Which of these 12 crystals that contain cobalt has a density of 8.884 g/cm³, within 0.300 g/cm³? We calculate the density one candidate at a time with WC in SIESTA.

This table gives the known mean atomic mass for every candidate.

```json
[
  {"candidate": "CoWP (Pnma)", "mean atomic mass (u)": 91.2},
  {"candidate": "LiCoSe2 (R-3m)", "mean atomic mass (u)": 56.0},
  {"candidate": "MnFe2CoNi8 (Pmmm)", "mean atomic mass (u)": 57.9},
  {"candidate": "Al3Co (Imm2)", "mean atomic mass (u)": 35.0},
  {"candidate": "CoPt3B4 (Pm)", "mean atomic mass (u)": 85.9},
  {"candidate": "MnCo2 (CdI2 type)", "mean atomic mass (u)": 57.6},
  {"candidate": "Co3Ge2SeS (R3m)", "mean atomic mass (u)": 61.9},
  {"candidate": "AlFe2Co3 (P-3m1)", "mean atomic mass (u)": 52.6},
  {"candidate": "FeCoNiPd (Pmmm)", "mean atomic mass (u)": 70.0},
  {"candidate": "HfCoNiSi2 (C2/m)", "mean atomic mass (u)": 70.5},
  {"candidate": "LaCo3Si2 (P6/mmm)", "mean atomic mass (u)": 62.0},
  {"candidate": "CoCu (C2)", "mean atomic mass (u)": 61.2}
]
```

For crystals that contain cobalt, earlier results point to a pattern: when the mean atomic mass is higher, the density is mostly higher as well. We choose candidates with that in mind.

1. First up is AlFe2Co3, which gives 7.758 g/cm³.
2. Below the target, so a higher mean atomic mass is next: MnFe2CoNi8 with 57.9 u. Result: 8.979 g/cm³.

That matches the target 8.884 g/cm³ within the tolerance, so this is the crystal we wanted.